On the strain along [0001] under uniaxial stress required for a chosen band gap in BaTiO3 (R3m)

The aim is to find the strain along [0001] under uniaxial stress that brings the band gap of BaTiO3 (R3m) to 2.70 eV with a tolerance of 0.01 eV. Calculations are carried out at the PBE level in Quantum ESPRESSO. Runs are available exclusively at -1.6, -0.8, 0, +0.8 and +1.6 %, and no intermediate settings were examined.

At 0 %, the first run returns 2.62 eV. This falls short of the target, and a single run does not indicate the direction of change, so a second run is performed at -0.8 %, giving 2.56 eV. The last two runs, joined by a straight line, indicate a setting of about +1.07 %. The nearest available choice is +0.8 %, returning 2.68 eV. Moving further in the same direction, to +1.6 %, is required, as the last step did not go far enough. The result is 2.74 eV. Although the results for the adjacent settings +0.8 % and +1.6 % enclose the target of 2.70 eV, neither is sufficiently close. The search therefore ends without a match, the best result being 2.68 eV for +0.8 %. Interpolating linearly gives an estimate of roughly +1.07 %.